We ask at which biaxial strain in the (0001) plane the band gap of GaIn3O6 (R3) reaches 3.111 eV, within 0.006 eV, and answer this with calculations using GLLB-SC in GPAW 26.7.0. A prior relaxation with PBE supplies the crystal structures for these calculations. Runs are available at -3, -2, -1 and 0 % and at no other settings.

At -1 %, the first calculation yields 3.038 eV. The first value is too low, but the way up is not yet clear. A run at -3 % gives 3.123 eV. With the target enclosed by -3 % and -1 %, the search moves to -2 % in between and finds 3.107 eV. With this result inside the tolerance, the search concludes. An interpolation between the runs locates exactly 3.111 eV near -2.25 %.